# Locating the share of Se replaced by Te at which ZrTiSe4 (single layer) attains a prescribed work function

The question here is at which share of Se replaced by Te the work function of ZrTiSe4 (single layer) reaches 5.158 eV, within 0.040 eV, and calculations with PBEsol in the unnamed plane-wave code are used to answer it. Runs are possible at no settings other than 0, 12.5, 50 and 75 %, so the question can be answered only to within the spacing of this set.

At 50 %, the starting point, the result is 5.046 eV. The value so far lies below the target, but one run alone does not reveal the direction in which to move, so a second is made at 12.5 %, giving 5.234 eV. The search therefore stops here. The target value 5.158 eV lies between the results for the adjacent settings 12.5 % and 50 %, but both miss it by more than the tolerance allows. The better of the two is 12.5 %, with 5.234 eV, while a straight line through both results meets the target at approximately 28 %.